## Matching a target band gap within crystals that contain rubidium

The search looks among 10 crystals that contain rubidium for one with a band gap of 3.72 eV, to within 0.20 eV. Candidates are calculated one after the other with r2SCAN in GPAW. Below, each candidate is listed with its mean atomic mass, which is known beforehand.

| candidate | structure | mean atomic mass (u) |
|---|---|---|
| RbCuAgBr4 | I-4m2 | 82.4 |
| Rb2CaH4 | I4/mmm | 30.7 |
| RbCdSb | P4/nmm | 106.5 |
| RbZn2BH2O3 | R32 | 30.8 |
| Rb8SiGeO8 | P1 | 50.7 |
| RbIn6Ag4 | P-6m2 | 109.6 |
| RbClO3 | R3m | 33.8 |
| RbKLiInCl6 | F-43m | 45.9 |
| RbPbCl3 | cubic perovskite | 79.8 |
| RbZn4As3 | P4/mmm | 71.5 |

For crystals that contain rubidium, earlier results suggest that the band gap is mostly smaller where the mean atomic mass is higher. The choice of candidates follows this trend.

The calculation for RbZn2BH2O3, the first candidate, gives 4.70 eV.

Since the value is too high, the search turns to a higher mean atomic mass, choosing RbKLiInCl6 (45.9 u). It gives 3.60 eV.

That matches the target of 3.72 eV, and the search stops with this crystal.